### Finding the biaxial strain in the (111) plane at which AlNi (CsCl type) reaches a target density

The density of AlNi (CsCl type) should come to 6.17 g/cm³, within 0.01 g/cm³. Calculations in GPAW with LDA show at which biaxial strain in the (111) plane this happens. Runs are possible only at -1.6, -0.8, 0, +0.8 and +1.6 %.

We start at 0 % and get 6.25 g/cm³.
Because stretching a crystal usually lowers its density, a value that is too high calls for a step toward +0.8 %. That run yields 6.17 g/cm³.
The value falls within the tolerance. No further run is needed.